## Adjusting biaxial strain in the (001) plane to reach a target minimum direct gap in CsCdF3 (cubic perovskite)

The aim is to find the biaxial strain in the (001) plane at which the minimum direct gap of CsCdF3 (cubic perovskite) reaches 5.336 eV, within 0.010 eV, using r2SCAN calculations in VASP. For now, the runs are limited to the settings -1, 0, +1 and +2 %.

The search begins at 0 %, which gives 5.261 eV. The result lies below the target. To find out which way to move, a second run is made at +2 %, giving 5.039 eV. From the last two runs, a straight line puts the target at about -0.7 %. Closest to that is -1 %, with a result of 5.330 eV. Here the result falls within the tolerance around the target 5.336 eV, and the search ends.